## Which biaxial strain in the (001) plane gives the wanted band gap for Ga3AlAs4 (Pm)

I want the biaxial strain in the (001) plane at which the band gap of Ga3AlAs4 (Pm) reaches 0.67 eV, within 0.01 eV. I calculate it with PBEsol in VASP 6.6.1. Runs are possible at -1, 0, +1 and +2 % only.

First run, at +1 %: 0.56 eV. Too low, direction unknown. I try 0 % and get 0.62 eV. A straight line through the last two runs reaches the target at about -0.8 %. The nearest setting available is -1 %, which gives 0.67 eV. That is within the tolerance, so I stop here.